A crystal with an ionisation energy of 5.23 eV, within 0.20 eV, was searched for among 9 films with (110) faces that contain silicon. To this end, the ionisation energy was computed with GPAW 26.7.0, using HSE06@PBE, for one candidate at a time. All calculations were performed on geometries previously relaxed with PBEsol.

For each candidate, the band gap obtained in earlier calculations is summarized in the table below.

| candidate | crystal structure | film | band gap (eV) |
|---|---|---|---|
| Mg2Si3GeN6(110) | – | 10 Å, Ge at the surface | 3.17 |
| Si2N2O(110) | – | 9 Å, N at the surface | 5.16 |
| SiC(110) | zinc blende | 7.7 Å, H-capped | 3.03 |
| Mg2Si(110) | antifluorite | 11.2 Å | 0.74 |
| SiSn(110) | zinc blende | 10.6 Å, H-capped | 1.61 |
| ZrSiSeO3(110) | – | 9 Å, Se at the surface | 2.43 |
| Cs2SiF6(110) | Fm-3m | 12.5 Å | 8.59 |
| SiCO4(110) | C222_1 | 13.3 Å | 5.16 |
| Si(110) | diamond | 7.7 Å, H-capped | 1.86 |

The choice of the next candidate was based on earlier results for films with (110) faces that contain silicon, according to which a larger band gap is mostly accompanied by a higher ionisation energy. Initially, Cs2SiF6(110) was calculated, and its ionisation energy was found to be 9.66 eV. As the value was too high, Mg2Si3GeN6(110) was taken next because of its smaller band gap of 3.17 eV. A value of 6.04 eV was obtained. According to a linear estimate, the target corresponded to a band gap of about 1.96 eV. The next candidate was Si(110) (1.86 eV), which gave 5.12 eV. Agreement within the tolerance was thereby obtained, and the search among the crystals was ended after three runs.